Determination of the biaxial strain in the (001) plane that yields a target Fermi velocity in HfTiN2 (P4/mmm)

The question addressed here is at which biaxial strain in the (001) plane the Fermi velocity of HfTiN2 (P4/mmm) reaches 7.21 ×10⁵ m/s, within 0.01 ×10⁵ m/s. It is answered by PW91 calculations in FLEUR. The crystal structures used here had previously been relaxed with PBEsol. Calculations can be carried out only at -1, 0, +1 and +2 %.

The initial run is made at 0 % and yields 7.37 ×10⁵ m/s. The value exceeds the target. Since one run does not indicate the direction of change, a second calculation is made at -1 %. It gives 7.41 ×10⁵ m/s. The change moved the value away from the target. The next run is therefore made on the other side, at +2 %, and yields 7.21 ×10⁵ m/s. The target, 7.21 ×10⁵ m/s, is thus reached within the tolerance after three runs.